**Tuning the basal-plane thermal expansion coefficient at 300 K of AlCuO2 (R-3m) by pressure**

For AlCuO2 (R-3m), we look for the pressure that gives a basal-plane thermal expansion coefficient at 300 K of 8.8 ×10⁻⁶/K within 0.1 ×10⁻⁶/K, using PET-OMAD-S calculations in UPET 0.3.1. Runs are possible only at 0, 2, 4, 6 and 8 GPa, and the search therefore stays within this set.

We begin with a run at 4 GPa. It gives 9.8 ×10⁻⁶/K. The result exceeds the target. We test 0 GPa to learn which way the value moves and get 10.6 ×10⁻⁶/K.

The last two runs define a line that meets the target at roughly 9.0 GPa. We take the nearest setting, 8 GPa, and get 8.8 ×10⁻⁶/K. With this result inside the tolerance around the target of 8.8 ×10⁻⁶/K, the search concludes after three runs.

The table below lists all runs described above, in the order in which we make them.

```
pressure (GPa)  basal-plane thermal expansion coefficient at 300 K (×10⁻⁶/K)
4                                                                        9.8
0                                                                       10.6
8                                                                        8.8
```